**Searching crystals of space group Pmm2 for a target formation energy**

For 11 crystals of space group Pmm2, a formation energy of −1.4627 eV/atom is sought, within 0.0600 eV/atom. One candidate at a time is calculated, using PBE in CP2K 2026.2.

For each candidate, mean nearest-neighbour distance has already been calculated. The results are given in the table.

| candidate | mean nearest-neighbour distance (Å) |
|---|---|
| Ti2TaMoSi4 | 2.6218 |
| TaAgIrMo | 2.7984 |
| Sn2Pb2TeSeS2 | 2.9191 |
| SiGeSn2 | 2.5988 |
| Zr2HfNbO8 | 2.0627 |
| Pb4Te2SeS | 3.0828 |
| NbMoCN | 2.2094 |
| HfTiTa2N4 | 2.1883 |
| Ge4Te2SeS | 2.7231 |
| NbMoN2 | 2.2081 |
| Sn4Te2SeS | 2.9681 |

It has been found for crystals of space group Pmm2 that, where the mean nearest-neighbour distance is larger, the formation energy is mostly higher as well. This guides the search.

For Sn4Te2SeS, taken first, a formation energy of −0.3439 eV/atom is found.

This is too high. So a crystal with a smaller mean nearest-neighbour distance is taken next: SiGeSn2, with 2.5988 Å. It gives 0.1362 eV/atom.

Against the rule of thumb, SiGeSn2 led away from the target. Clearly, the mean nearest-neighbour distance does not decide everything. Further candidates are tried. With the result above the target, the search moves to a smaller mean nearest-neighbour distance and takes Zr2HfNbO8 (2.0627 Å), which gives −3.1630 eV/atom.

Too low a value is found. Next comes NbMoCN, whose mean nearest-neighbour distance is larger, at 2.2094 Å. The result is −0.6136 eV/atom.

A linear estimate points to a mean nearest-neighbour distance of about 2.1605 Å. Among the remaining crystals, HfTiTa2N4 is closest (2.1883 Å). For it, −1.4610 eV/atom is found.

This is the crystal that was looked for, and the search ends.